Biaxial strain in the (0001) plane as a handle on the minimum direct gap of AlBiO3 (R3c)

Task: find the biaxial strain in the (0001) plane at which the minimum direct gap of AlBiO3 (R3c) reaches 3.03 eV, within 0.01 eV. Each trial is a revPBE calculation in SIESTA 5.4.2. Before these calculations, the structures had been relaxed with another method, PBEsol. Keep in mind that calculations are possible at -3, -2, -1 and 0 % only.

At 0 %, the first run gives 3.08 eV.

Since the starting setting was an extreme one and its result came out too high, the search can only move in one direction. Trying −1 % gives 3.05 eV.

The last two runs, joined by a straight line, point to about −1.7 %. At −2 %, the nearest setting available, the result is 3.02 eV.

This result lies within the tolerance, and the search ends here.